Goal: a band gap of 5.759 eV, within 0.100 eV, among 9 crystals that contain nitrogen. One candidate per run, calculated with PBE0@PBE in GPAW. Crystal structures come from a prior relaxation with PBEsol. Each candidate is listed with its known mean atomic mass:

\begin{tabular}{lrr}
\hline
candidate & structure & mean atomic mass (u) \\
\hline
RbInH8N4 & P4/n & 18.9 \\
MgZrAl4N6 & Cm & 25.6 \\
AlIn3N4 & Pmm2 & 53.4 \\
Ga5InN6 & P3m1 & 45.6 \\
Hf3Sn3N8 & R-3m & 71.7 \\
LiPN2 & I-42d & 16.5 \\
Al2GaInN4 & P3m1 & 36.8 \\
InAlN2 & I-42d & 42.5 \\
NbNO & C2/m & 41.0 \\
\hline
\end{tabular}

Among crystals that contain nitrogen, earlier results show that a higher mean atomic mass mostly goes with a smaller band gap. This guides the choice of candidates. The first candidate is MgZrAl4N6, with a band gap of 5.503 eV. To raise the result, RbInH8N4 is tried, with a lower mean atomic mass of 18.9 u. It gives 4.573 eV. The result for RbInH8N4 moved away from the target, against the rule of thumb, so mean atomic mass is not all that counts. The search continues. Since the value is too low, the next candidate is LiPN2, whose mean atomic mass is lower (16.5 u). Result: 5.811 eV. This is the crystal being looked for. The search ends after three runs.